We want the share of S replaced by O at which ZnS (zinc blende) has a longitudinal speed of sound of 5.443 km/s, give or take 0.020 km/s. I used PET-OMAD-S in UPET 0.3.1 to find it. The runs are limited to 0, 25, 50, 75 and 100 %.

At 75 %, the first result is 5.554 km/s. That lies above the target. A second run at 100 % was needed to find the direction. It gives 5.827 km/s.

The result moved away from the target. The next run, at 50 % on the other side, gives 5.513 km/s. The change went the right way but fell short. Going on to 25 % gives 5.441 km/s. That is within the tolerance, so the search stops here.